Here is how I searched 9 crystals of space group P3m1 for an effective electron mass of 0.092 mₑ, within 0.020 mₑ. The runs used optB88-vdW in VASP, one candidate at a time. I didn't relax the structures with the method used here. They had been relaxed with PBE+D3(BJ) beforehand.

Below is what earlier calculations give for the minimum direct gap of each candidate.

\begin{tabular}{lr}
\hline
candidate & minimum direct gap (eV) \\
\hline
WMoSe2S2 & 1.5 \\
Sn4Se5S3 & 0.7 \\
Ga3InSe2S2 & 0.8 \\
Mo4SeS7 & 1.3 \\
Ga7InSe8 & 0.5 \\
Ga2SeS & 1.0 \\
Sn3SeS5 & 1.1 \\
Zr2SeS3 & 1.0 \\
Ga8TeSe7 & 0.4 \\
\hline
\end{tabular}

Earlier results help here. For crystals of space group P3m1, those with a larger minimum direct gap mostly show a larger effective electron mass. So the minimum direct gap guides the search.

1. The first candidate was Ga2SeS. Its effective electron mass came out at 0.149 mₑ.
2. That is too high, so I picked a crystal with a smaller minimum direct gap: Ga3InSe2S2, at 0.8 eV. It gave 0.133 mₑ.
3. The result was above the target. So I went to a smaller minimum direct gap and chose Sn4Se5S3 (0.7 eV). That gave 0.301 mₑ.
4. With Sn4Se5S3 the result moved the wrong way. So minimum direct gap isn't the only factor. I continued from there. To bring the value down, a crystal with a smaller minimum direct gap is needed. Ga8TeSe7, with a minimum direct gap of 0.4 eV, gives 0.087 mₑ.

That matches 0.092 mₑ within the tolerance. This is the one. It took four runs.